The task was to find which of 10 crystals of three elements had an effective electron mass of 0.371 mₑ, within 0.030 mₑ. The effective electron mass was calculated with PBE in SIESTA 5.4.2 for one candidate at a time. All crystals had first been relaxed with LDA, and these structures were then used for the calculations. The following table gives the band gap of the candidates, which had been calculated earlier.

```
candidate  structure  band gap (eV)
Y3In5N8         Cmm2          1.234
Mg7ZnO8         Cmmm          3.841
Y2Si3O9     P6_3/mcm          4.881
Si4SnC5          R3m          0.335
K3NaS2         Fd-3m          1.945
W2Pb3O9         R-3c          2.746
In2Si3O9    P6_3/mcm          2.355
HfSi5N8           Pm          2.962
Mg3Zn2O5        C2/m          2.894
Zn5Hg3S8          Pm          1.117
```

Earlier results for crystals of three elements showed that those with a larger band gap mostly had a larger effective electron mass, and this was used to guide the choice of candidates.

The first candidate was K3NaS2, with a calculated effective electron mass of 0.324 mₑ.

The value was too low. The next candidate therefore had a larger band gap: In2Si3O9, with 2.355 eV, which gave 0.378 mₑ.

This identified the crystal that had been sought, so no more candidates were checked.